The question for AlGaO3 (R3c) is which biaxial strain in the (10-10) plane puts its volume per atom at 9.02 Å³, allowing 0.02 Å³ either way. We find out with PET-OMAD-S calculations in UPET. Calculations were possible only at -1.5, -0.75, 0, +0.75 and +1.5 %.

The first run, at 0 %, gives 9.11 Å³.

The value so far is too high. Since stretching a crystal usually gives it more volume, the next setting should lie on the side that corrects this, so we try -0.75 %, which gives 9.03 Å³. Since the result now agrees with the target within the tolerance, no further runs are needed.